Calculations with PBEsol in SIESTA 5.4.2 are used to find at which pressure the band gap of Al2O3 (C2/m) comes to 4.53 eV, within 0.02 eV. Runs could be performed at 0, 2.5, 5 and 7.5 GPa and at no other settings.

The first run, at 0 GPa, gives 4.42 eV. With the first run placed at the extreme end of the range and its result too low, the search could only move in one direction. 2.5 GPa was therefore tried next, giving 4.54 eV. Since this is within the tolerance of the target value, the search was complete after two runs.